Runs with PBEsol in Quantum ESPRESSO search for the pressure that brings the elastic constant C12 of AlSb (zinc blende) to 49.2 GPa, within 1.0 GPa. Runs are possible only at 0, 2, 4 and 6 GPa.

At 0 GPa, the first result is 40.2 GPa.

Run one took an extreme setting and fell short. Settings on one side are all that is left. Trying 4 GPa gives 57.6 GPa.

Drawing a straight line through the last two results puts the target at about 2.1 GPa. The run at 2 GPa, the nearest setting, gives 49.0 GPa.

Close enough to 49.2 GPa. The search stops after three runs.